Using r2SCAN in the unnamed plane-wave code, runs at several settings of the pressure are made until the volume per atom of SiS2 (I-42d) lies within 0.200 Å³ of 19.096 Å³. The available settings are limited to 0, 1.5, 3 and 6 GPa.

At 0 GPa, the first run yields 22.356 Å³.

The value so far is too high. Since pressure lowers the volume per atom, the next setting is 3 GPa, which gives 20.461 Å³.

The last two runs, joined by a straight line, point to about 5.2 GPa. At 6 GPa, the nearest available setting, the result is 19.157 Å³.

This run is within the tolerance, and the search concludes after three runs.